Calculations with PBEsol in the unnamed code were used to determine the biaxial strain in the (001) plane at which the mean nearest-neighbour distance of MgGa2GeN4 (I-4) reaches 1.9155 Å, within 0.0006 Å. No settings other than -0.75, 0, +0.75 and +1.5 % were considered in the calculations.

The value obtained in the first run, at 0 %, is 1.9195 Å. The next run used -0.75 %, which gave 1.9153 Å. This setting was chosen on the side indicated by physics, since stretching a crystal usually moves its atoms apart and the preceding value was too high. The deviation from the target is within the tolerance. The search was therefore closed. By interpolation between the runs, a value of exactly 1.9155 Å corresponds to about -0.714 %.